### The mean nearest-neighbour distance of Cs2SnPbI6 (Pmc2_1) as a function of biaxial strain in the (001) plane

I sought the biaxial strain in the (001) plane at which the mean nearest-neighbour distance of Cs2SnPbI6 (Pmc2_1) comes to 3.226 Å with a tolerance of 0.001 Å, running PET-OMAD-S+D3(BJ) calculations in UPET at several settings. The available data are limited to the settings -0.75, 0, +0.75 and +1.5 %.

At 0 %, the starting point, the result is 3.219 Å. It is known that stretching a crystal usually moves its atoms apart. With the current value too low, this points me towards +0.75 %, where the result is 3.223 Å. A straight line through the last two runs reaches the target at about +1.31 %. The nearest available setting is +1.5 %, and there I obtain 3.226 Å. That is close enough to 3.226 Å, and the search is complete.

Every run mentioned above is listed in the next table, in the sequence in which I carried them out.

| strain (%) | mean nearest-neighbour distance (Å) |
|---|---|
| 0 | 3.219 |
| 0.75 | 3.223 |
| 1.5 | 3.226 |